This experiment determines, with PET-OMAD-S in UPET, the share of I replaced by F at which RbI (rock salt) has a Young's modulus within 1.00 GPa of 13.15 GPa. Only the settings 0, 25, 75 and 100 % are available for the calculations.

At 25 % the first result is 16.35 GPa.

Above target, direction unknown. Second run at 0 %: 12.95 GPa.

That lies within the tolerance, and no further runs are needed.

Interpolated between neighbouring runs, exactly 13.15 GPa falls at about 1.5 %.